From a set of 8 crystals of three elements, a crystal with a minimum direct gap of 3.625 eV, within 0.200 eV, is to be found by successive rev-vdW-DF2 calculations with CP2K. All calculations were carried out on structures previously relaxed with r2SCAN+rVV10.

The mean atomic mass of each candidate, known beforehand, is listed below.

| candidate | mean atomic mass (u) |
|---|---|
| PbHCl2 (P2_1/c) | 69.8 |
| SnSeS (Pm) | 76.6 |
| HCCl2 (P2_1/c) | 21.0 |
| SnPbBr4 (P4/nmm) | 107.6 |
| SnPbF4 (P4/nmm) | 67.0 |
| SiHCl2 (P2_1/c) | 25.0 |
| W2TeSe3 (P3m1) | 122.0 |
| HfSeS (Pm) | 96.5 |

In previous results for crystals of three elements, the mean atomic mass and the minimum direct gap tend to move in opposite directions, so a higher mean atomic mass is taken to indicate a smaller minimum direct gap when candidates are selected.

For SnSeS, chosen as the starting candidate, the minimum direct gap is found to be 0.756 eV. As the result is too low, SiHCl2 is calculated next, its mean atomic mass of 25.0 u being lower. It yields 4.577 eV. A higher mean atomic mass is sought next because the value is too high, and SnPbF4, with a mean atomic mass of 67.0 u, gives 3.515 eV. The target of 3.625 eV is thus met by this crystal, and no further candidates were examined.